The task is to find, among 11 crystals that contain indium, a crystal with a formation energy of -0.624 eV/atom give or take 0.020 eV/atom. We work through the candidates one by one, using r2SCAN in VASP 6.6.1.

Here is the mean atomic mass of each candidate, known before the search begins.

| candidate | structure | mean atomic mass (u) |
|---|---|---|
| In7Cu2Ag2Au | P2 | 112 |
| InCuNF | P3m1 | 53 |
| In5As4N | I-4m2 | 89 |
| AlIn4As3N2 | Cm | 74 |
| GaInAsP | Pmm2 | 73 |
| In4As3P | R3m | 89 |
| ScIn5N6 | P31m | 59 |
| In3Os | P4_2/mnm | 134 |
| In3Au12Sb | Fmm2 | 177 |
| Al5InSbAs3P2 | Cm | 55 |
| ScAl6Ga4InN12 | P1 | 32 |

For crystals that contain indium, earlier results point to a simple trend: the mean atomic mass and the formation energy tend to rise together, so a higher mean atomic mass mostly means a higher formation energy. That trend guides our choice.

1. Our first calculation is for Al5InSbAs3P2, with a result of -0.520 eV/atom.
2. The value lies above the target, so we turn to ScAl6Ga4InN12, whose mean atomic mass of 32 u is lower. It comes out at -1.202 eV/atom.
3. Joining the last two results with a straight line points to a mean atomic mass of about 51 u. Among the remaining crystals, InCuNF is closest with 53 u. It yields -0.624 eV/atom.

After three runs, we have our answer: InCuNF, with -0.624 eV/atom.